Which of 14 crystals of space group I4/mcm has a mean nearest-neighbour distance of 2.70 Å, within 0.03 Å? The candidates were calculated one at a time with PBEsol in GPAW to answer this. The candidates are listed below together with their mean atomic mass, known in advance.

| candidate | mean atomic mass (u) |
|---|---|
| GaAuTe2 | 130 |
| SrZrO3 | 45 |
| SiS2 | 31 |
| SrTiO3 | 37 |
| CaTiO3 | 27 |
| CsPbI3 | 144 |
| SrHfO3 | 63 |
| Zr2Cu | 82 |
| Mo2Si | 73 |
| CsAgF3 | 60 |
| Pd2B | 75 |
| RhPb2 | 172 |
| Mo2B | 68 |
| Nb5Si3 | 69 |

The choice of candidates was guided by a trend seen earlier for crystals of space group I4/mcm: where the mean atomic mass is higher, the mean nearest-neighbour distance is mostly larger as well.

1. The search begins with GaAuTe2, which gives a mean nearest-neighbour distance of 2.81 Å.
2. The value is too high, which points to a crystal with a lower mean atomic mass, and Zr2Cu, whose mean atomic mass is 82 u, yields 2.69 Å.

This is the crystal the search was looking for, so no further candidates were examined.